For ZrTe (NiAs type), the share of Te replaced by Se is sought at which the longitudinal speed of sound equals 5.56 km/s to within 0.04 km/s. The runs are done with r2SCAN in the unnamed plane-wave code. The available settings are limited to 0, 33.3, 50, 83.3 and 100 %.

Starting at 0 % gives a value of 4.85 km/s.

The starting setting lay at the limit of the range, and its value was below the target. All remaining candidates lay on one side of it. 33.3 % was tried next and gave 4.96 km/s.

The direction was correct, the step too short. A run at 83.3 % gives 5.40 km/s.

The change was in the right direction but too small. Going further, to 100 %, gives 5.57 km/s.

The value is close enough to the target, so no further run is needed. The search took four runs.

By interpolation, the value of exactly 5.56 km/s corresponds to about 99.0 %.

All runs are listed below in the order in which they were carried out.

| share replaced (%) | longitudinal speed of sound (km/s) |
|---|---|
| 0 | 4.85 |
| 33.3 | 4.96 |
| 83.3 | 5.40 |
| 100 | 5.57 |